### Matching a desired maximum zone-centre phonon frequency without LO shift within a set of crystals that contain hafnium

To find a crystal among 10 crystals that contain hafnium whose maximum zone-centre phonon frequency without LO shift is 338 cm⁻¹, within 20 cm⁻¹, we run revPBE calculations in SIESTA 5.4.2 for one candidate at a time. The following table gives the known mean atomic mass for every candidate.

| candidate | structure | mean atomic mass (u) |
|---|---|---|
| HfGeO4 | Cmmm | 53 |
| Hf2SN2 | P6_3/mmc | 83 |
| ZrHf3O8 | P-43m | 63 |
| HfCr2 | cubic Laves | 94 |
| Zr2HfO6 | C2 | 51 |
| ZrHfN2 | P4/mmm | 74 |
| HfSiO4 | Cmmm | 45 |
| HfNb2O6 | C222 | 51 |
| Zr4HfN5 | I4/m | 61 |
| HfRu | CsCl type | 140 |

Earlier results help here. Among crystals that contain hafnium, those whose mean atomic mass is higher mostly have a maximum zone-centre phonon frequency without LO shift that is lower, and this guides the choice.

For Zr2HfO6, the first candidate, the result is 918 cm⁻¹. The value lies above the target, so the next candidate should have a higher mean atomic mass. We choose HfRu (140 u) and obtain 160 cm⁻¹. Being below the target, this points to a lower mean atomic mass, so we try HfCr2 at 94 u. It yields 348 cm⁻¹. The result agrees with 338 cm⁻¹ within the tolerance, so this is the crystal that was sought.